Setting pressure to reach a chosen density in Zr (hcp)

For Zr (hcp), the question is which pressure yields a density of 6.89 g/cm³, within 0.03 g/cm³. The answer is sought through PBEsol calculations performed with VASP. Calculations are available only at the following settings: 0, 2, 4 and 8 GPa.

A first calculation is made at 8 GPa, with the result 7.25 g/cm³. At this stage the result is too high. It is known that pressure raises the density. The search therefore moves to 4 GPa, where the value is 7.00 g/cm³. From the last two runs, a linear estimate puts the target at approximately 2.2 GPa. The nearest setting that can be used is 2 GPa, which gives 6.87 g/cm³. The value is sufficiently close to the target of 6.89 g/cm³, and the search is complete after three runs.